### Finding the share of Pb replaced by Hf at which PbO2 (rutile) reaches a target lattice parameter a

To find the share of Pb replaced by Hf that gives PbO2 (rutile) a lattice parameter a of 4.8672 Å (within 0.0030 Å), I ran a series of r2SCAN+rVV10 calculations in the unnamed code. Runs can be set up at 0, 25, 50, 75 and 100 %, but not at any setting other than these.

The first run, at 0 %, gives 4.9593 Å. At an end of the range, the first value was too high. There is nothing further out to try, so the search steps inward to 50 %, where the value is 4.8735 Å. That moved in the right direction but not far enough. Going further, to 75 %, gives 4.8595 Å. The neighbouring settings 50 % and 75 % give results on either side of 4.8672 Å, but both miss the tolerance, and there is nothing in between to try. The better of the two is 50 %, with 4.8735 Å. Linear interpolation between them suggests the target would be reached at about 61 %.